The aim is to find the share of Li replaced by Ca at which LiAg (CsCl type) has a mean nearest-neighbour distance of 3.215 Å, within 0.020 Å. Method: PBE in the unnamed plane-wave code. The available settings are 0, 33.3, 66.7 and 100 %, and no others can be run.

A run at 33.3 % yields 2.767 Å. This falls short of the target. To find the direction, a second run is made at 100 %. The result is 3.220 Å. That result is close enough to 3.215 Å. The search stops after two runs. By interpolation, 3.215 Å itself corresponds to about 99.3 %.